This entry determines, by r2SCAN calculations in VASP, the biaxial strain in the (111) plane at which AlN (rock salt) attains a mean nearest-neighbour distance of 2.0332 Å within 0.0020 Å. Only the settings -1.6, -0.8, 0, +0.8 and +1.6 % are open to calculation.

A first calculation at 0 % yields 2.0168 Å. The value so far is too low. Since stretching a crystal usually moves its atoms apart, I move to +1.6 %, which gives 2.0370 Å.

Since 0 % and +1.6 % bracket the target, I try +0.8 %, which lies between them, and get 2.0269 Å. No available setting meets the target. The neighbouring settings +0.8 % and +1.6 % give results on either side of 2.0332 Å, and neither is close enough. I report +1.6 % as the closest, with 2.0370 Å, and estimate by linear interpolation that the target would be reached at about +1.30 %.